### Search over strain along [100] under uniaxial stress for a specified density of YSc4GaN6 (P2/m)

For YSc4GaN6 (P2/m), the strain along [100] under uniaxial stress is sought at which the density equals 4.947 g/cm³ to within 0.007 g/cm³. The density is calculated with PBEsol using VASP 6.6.1. Only the settings 0, +1.5, +3 and +4.5 % were available for the calculations.

A first calculation was made at 0 %. It gave 5.084 g/cm³.

The present result is too high, and because stretching a crystal usually lowers its density, the appropriate side of the range is clear. The next run, at +3 %, returned 4.992 g/cm³.

The last two results, joined by a straight line, indicate roughly +4.5 %. At +4.5 %, the closest setting, the result was 4.944 g/cm³.

This meets the target of 4.947 g/cm³: at +4.5 %, the result is 4.944 g/cm³. The search took three runs.